We looked for an elastic constant C33 of 338.62 GPa, within 20.00 GPa, among 15 crystals of space group P4/mmm. One candidate at a time was calculated with PET-OMAD-S in UPET.

The volume per atom of each candidate is known from earlier calculations and is listed below.

\begin{tabular}{lr}
\hline
candidate & volume per atom (Å³) \\
\hline
TaNbRh6 & 14.195 \\
GeSnS2 & 21.416 \\
CaMg2BiN & 18.906 \\
KZn4As3 & 21.107 \\
LiCu4As2P & 18.744 \\
AlCuIr2 & 12.971 \\
CrMoO6 & 12.611 \\
NaSc2AgTe4 & 25.619 \\
Al4CuAg & 17.312 \\
WMoSe6 & 29.094 \\
TiMoN2 & 9.572 \\
LiAs & 15.684 \\
NbVC2 & 10.010 \\
KN3 & 17.002 \\
TiNbRu6 & 14.012 \\
\hline
\end{tabular}

Earlier results for crystals of space group P4/mmm show that those with a larger volume per atom mostly have a lower elastic constant C33. This trend guides the choice of candidates.

For the first candidate, WMoSe6, the elastic constant C33 came out as 174.75 GPa. With the result below the target, we turned to NaSc2AgTe4, whose volume per atom of 25.619 Å³ is smaller. It yielded 138.02 GPa. The result for NaSc2AgTe4 moved away from the target, against the rule of thumb. So the volume per atom is not all that counts. To raise the result, the next candidate needed a smaller volume per atom. CaMg2BiN, with 18.906 Å³, gave 140.07 GPa. The last result fell short of the target. We therefore moved to a smaller volume per atom and calculated CrMoO6 (12.611 Å³), obtaining 541.26 GPa. A straight line through the last two results puts the target at a volume per atom of about 15.791 Å³. Of the remaining candidates, LiAs comes nearest, at 15.684 Å³, and it gave 87.02 GPa. A linear estimate based on the last two results points to a volume per atom of about 13.982 Å³. The next candidate was therefore TiNbRu6, at 14.012 Å³, which gave 350.62 GPa. It is therefore the crystal that was looked for. The search required six runs.